The pressure that gives Al3Cu3Ir2 (P-6m2) a chosen change in volume per atom

The change in volume per atom of Al3Cu3Ir2 (P-6m2) should come to −2.88 %, within 0.20 %. The pressure that achieves this is sought with MACE-MPA-0 in MACE. Runs are possible only at 2, 4, 6 and 8 GPa.

At 6 GPa, the first result is −3.50 %. Below target. A second run at 2 GPa is needed to see the direction, and it gives −1.25 %.

The last two results, joined by a straight line, point to about 4.9 GPa. At 4 GPa, the closest setting, the value is −2.41 %. Between 4 GPa and 6 GPa, two neighbouring settings, the result passes −2.88 %. Neither is close enough. 4 GPa is nearest, with −2.41 %. By a straight line, the target would be reached at about 4.9 GPa.